Tuning the density of TaC (rock salt) through the pressure

My goal was a density of 15.12 g/cm³ for TaC (rock salt), within 0.03 g/cm³, by adjusting the pressure. I did the calculations in UPET 0.3.1 at the PET-OMAD-S level. Runs are possible only at 0, 5, 10 and 15 GPa.

My first run, at 0 GPa, gave 14.64 g/cm³.

The last result was too low, and since pressure raises the density, 10 GPa was the sensible next setting. That run gave 15.10 g/cm³.

Close enough to the target, so I stopped here.